The question is at which pressure the density of GeC (P6_3/mmc) reaches 4.66 g/cm³, within 0.01 g/cm³. Calculations with LDA in GPAW answer it. No runs can be made at settings other than 0, 0.5, 1, 1.5 and 2 GPa.

The search starts at 1.5 GPa. The result is 4.73 g/cm³.

The last result was too high. It follows from physics that pressure raises the density. The search accordingly proceeds to 0.5 GPa. The run gives 4.60 g/cm³.

A linear estimate from the last two runs gives about 0.96 GPa. The closest setting available is 1 GPa. The run there gives 4.67 g/cm³.

This value is within the tolerance around the target of 4.66 g/cm³. The search is complete after three runs.

All runs from this protocol are collected in the following table. They appear in the order of execution.

| pressure (GPa) | density (g/cm³) |
|---|---|
| 1.5 | 4.73 |
| 0.5 | 4.60 |
| 1 | 4.67 |